## Search among crystals that contain germanium for a target phonon-limited resistivity at 300 K

The task is to find, among 9 crystals that contain germanium, one with a phonon-limited resistivity at 300 K of 35.4 μΩ cm within 1.0 μΩ cm. The phonon-limited resistivity at 300 K is calculated with PBEsol in the unnamed plane-wave code, candidate by candidate.

The Fermi velocity of each candidate is known from earlier calculations:

| candidate | structure | mean Fermi velocity (×10⁵ m/s) |
|---|---|---|
| WMoSiGe | Pmm2 | 4.1 |
| ZrHfSiGe | P4/mmm | 4.1 |
| TiTaGe2 | P4/mmm | 4.1 |
| YGe | Cmcm | 4.7 |
| Cu3Ge | I4/mmm | 8.5 |
| Ru2SiGe | P4/mmm | 8.6 |
| Sc2GeS | R-3m | 4.3 |
| CaGe2 | R-3m | 4.6 |
| WGe | WC type | 4.9 |

For crystals that contain germanium, earlier results link a higher Fermi velocity mostly to a lower phonon-limited resistivity at 300 K. The next candidate is chosen accordingly. WGe comes first and gives 13.1 μΩ cm. This is too low, so next is a crystal with a lower Fermi velocity: ZrHfSiGe, with 4.1 ×10⁵ m/s. It gives 35.5 μΩ cm. This is the crystal that was looked for, and the search ends.